The aim of this part of the work was to locate the pressure for which the Fermi velocity of NiCuTeSe (R3m) equals 5.88 ×10⁵ m/s within a tolerance of 0.02 ×10⁵ m/s. The calculations were carried out with AM05 in Quantum ESPRESSO 7.5. Since runs are possible only at 0, 4, 8 and 12 GPa, the answer is restricted to these values.

An initial calculation at 0 GPa yields 5.49 ×10⁵ m/s. The opening run used an extreme setting and fell short of the target. This left settings on only one side to test, so 8 GPa was tried next and yielded 5.75 ×10⁵ m/s. A straight line through the last two results reaches the target at about 12.0 GPa. The nearest available setting is 12 GPa, which gives 5.87 ×10⁵ m/s. This value lies within the tolerance, so the search was complete after three runs.